Sought: the shear strain between [010] and [001] at which NaLaTi2O6 (Amm2) has a minimum direct gap of 2.60 eV, within 0.01 eV. Calculations with PBE in CP2K. Of all settings, only 0, +1.8, +3.6 and +5.4 % can be used for runs.

The first run, at 0 %, gives 2.44 eV. With the value from the extreme setting too low, the search moves inward to +3.6 %, which gives 2.60 eV. The search is complete after two runs, as this result lies within tolerance.